# Searching among point defects in crystals that contain germanium for a crystal with a chosen gap between filled and empty levels

Target for this search: a gap between filled and empty levels of 3.472 eV, within 0.200 eV, among 9 point defects in crystals that contain germanium. Candidates are calculated in turn with HISS in the unnamed plane-wave code. From earlier calculations, change in volume per atom is already known for each candidate:

<table>
<tr><th>candidate</th><th>crystal structure</th><th>defect</th><th>change in volume (%)</th></tr>
<tr><td>ZnGeSb2</td><td>I-42d</td><td>Cd-doped, cell of 32 atoms</td><td>1.25</td></tr>
<tr><td>MgGeO3</td><td>R-3</td><td>16.7% S</td><td>21.26</td></tr>
<tr><td>Cu2HgGeS4</td><td>Pmn2_1</td><td>Cd-doped, cell of 32 atoms</td><td>-0.04</td></tr>
<tr><td>CaGe2O5</td><td>P-1</td><td>5% Se</td><td>4.89</td></tr>
<tr><td>ZnGeO3</td><td>Pnma</td><td>P-doped, cell of 40 atoms</td><td>4.58</td></tr>
<tr><td>La2MgGeO6</td><td>R-3</td><td>Sb-doped, cell of 70 atoms</td><td>2.23</td></tr>
<tr><td>GeO2</td><td>rutile</td><td>25% Se</td><td>6.17</td></tr>
<tr><td>Ag2HgGeTe3S</td><td>Cm</td><td>Se-doped, cell of 32 atoms</td><td>0.81</td></tr>
<tr><td>CaTiGeO5</td><td>C2/c</td><td>P-doped, cell of 32 atoms</td><td>4.35</td></tr>
</table>

Earlier results for point defects in crystals that contain germanium show that those with a larger change in volume per atom mostly have a larger gap between filled and empty levels. This guides the choice among the candidates.

1. For the first candidate, Sb-doped La2MgGeO6, the gap between filled and empty levels comes out at 1.772 eV.
2. Since the result is too low, GeO2 with 25% Se is chosen next for its larger change in volume per atom of 6.17 %, and it gives 3.436 eV.

Here the result is within the tolerance around the target 3.472 eV, so this is the crystal sought.